Calculations with PBE in Quantum ESPRESSO, one candidate at a time, are to find which of 14 crystals of two elements has a band gap of 1.0 eV within 0.1 eV. All structures used here had previously been relaxed with rev-vdW-DF2.

Already known for each candidate is the mean atomic mass, listed as follows.

```
candidate          mean atomic mass (u)
GeF2 (rutile)                      36.9
GeSe (Pnma)                        75.8
SnO (Pmn2_1)                       67.4
SnS (P6_3mc)                       75.4
SnS (Pnma)                         75.4
PbO (P4/nmm)                      111.6
GeO (Cmc2_1)                       44.3
SiC (P6_3mc)                       20.0
GeF2 (P2_12_12_1)                  36.9
MoSe2 (P6_3/mmc)                   84.6
BN (R3m)                           12.4
SiC (P-6m2)                        20.0
WSe2 (P6_3/mmc)                   113.9
PbO (Pmn2_1)                      111.6
```

Since earlier results for crystals of two elements mostly pair a higher mean atomic mass with a smaller band gap, the search is steered accordingly.

1. For PbO (Pmn2_1), the first candidate, the band gap comes out as 1.7 eV.
2. Too high. Moving to a higher mean atomic mass, the next candidate is WSe2 (113.9 u), which gives 1.0 eV.

This crystal is therefore the one sought, found after two runs.